Picking out one of the crystals of three elements by its refractive index

Target: a refractive index of 1.60, within 0.03, among 11 crystals of three elements. Each candidate is calculated separately with PBEsol in VASP. For each candidate, the band gap from earlier calculations is as follows.

| candidate | band gap (eV) |
|---|---|
| TiGe3O8 (P-4m2) | 3.6 |
| CsLiSe (P4/nmm) | 2.4 |
| Na3LiF4 (Pm-3m) | 6.5 |
| Al3InP4 (P-43m) | 1.6 |
| NaSbO3 (Pnma) | 1.5 |
| Si3Sn3N8 (P-6) | 1.4 |
| Sr3V2O8 (R-3m) | 3.6 |
| RbAg3Cl4 (Pm-3m) | 1.0 |
| K3Sb2Cl9 (P321) | 2.3 |
| CaCS3 (R-3c) | 1.3 |
| LaScO3 (P-3m1) | 2.9 |

Among crystals of three elements, a larger band gap has mostly gone with a lower refractive index in earlier results, so the search uses that as a guide. I started with K3Sb2Cl9, which gives a refractive index of 1.85. That's too high, so next is a crystal with a larger band gap: TiGe3O8, at 3.6 eV. It gives 1.59. That matches the target of 1.60, and the search is done after two runs.